This page records a search among 11 crystals that contain silicon for a formation energy of -0.5675 eV/atom, with a tolerance of 0.1000 eV/atom. Each candidate is calculated in turn with PBEsol in SIESTA 5.4.2. The volume per atom of each candidate is already known from earlier calculations and is listed below.

```
candidate,volume per atom (Å³)
Si5GePb2 (Cm),24.812
LiAlSi (half-Heusler),17.350
TiNiSi4 (Amm2),13.079
TiPtSi4 (Amm2),14.135
ZrTi2NbSi4 (Pm),15.450
SiGe9 (Imm2),23.100
TiPtSi (half-Heusler),16.716
TiSi2GeO8 (P3m1),19.941
WSiO4 (Cmmm),9.394
RuSiO4 (Cmmm),9.132
Si4Ge3C (P-43m),18.185
```

Among crystals that contain silicon, a larger volume per atom has mostly gone with a higher formation energy in earlier results. We use this to choose the next candidate. We start with Si5GePb2, which gives 0.2977 eV/atom. Since the value is too high, a crystal with a smaller volume per atom comes next. That is TiSi2GeO8, at 19.941 Å³, and it yields -2.3834 eV/atom. The last two results, taken on a straight line, reach the target at a volume per atom of approximately 23.240 Å³. The candidate closest to this value is SiGe9 (23.100 Å³), for which the result is 0.0058 eV/atom. The results gathered so far, together with the search rule, narrow the volume per atom of the wanted crystal to between 19.941 Å³ and 23.100 Å³. As there are no untried candidates in that range, the search ends here. The closest we got was SiGe9's value of 0.0058 eV/atom.